## Which of the crystals of three elements has the wanted Fermi velocity?

The task is to find, among 12 crystals of three elements, a crystal whose Fermi velocity is 3.22 ×10⁵ m/s. A deviation of 0.30 ×10⁵ m/s is allowed. The calculations use PBE+D3 in CP2K, one crystal after another.

Earlier calculations give the mean nearest-neighbour distance of each candidate. They are listed below.

| candidate | structure | mean nearest-neighbour distance (Å) |
|---|---|---|
| Lu2BiAs | R-3m | 2.916 |
| LiSiGe | R3m | 2.510 |
| In2AsN | P3m1 | 2.319 |
| In2SbN | R3m | 2.372 |
| Cu2IN | C2 | 2.055 |
| AlAgTe2 | Amm2 | 2.777 |
| Ag2SeS | R-3m | 2.650 |
| CuPS2 | Amm2 | 2.362 |
| AlGaC | half-Heusler | 2.383 |
| CuBiS2 | Amm2 | 2.495 |
| GaGeSn2 | Cm | 2.769 |
| MgAuSn | half-Heusler | 2.809 |

Among crystals of three elements, a larger mean nearest-neighbour distance mostly goes with a higher Fermi velocity. This is known from earlier results, and it guides our choice.

The search begins with Ag2SeS, which gives 6.93 ×10⁵ m/s.

The value exceeds the target. Next is In2AsN, with a smaller mean nearest-neighbour distance, namely 2.319 Å. The calculation gives 3.43 ×10⁵ m/s.

The search ends here, since this crystal is the one we looked for.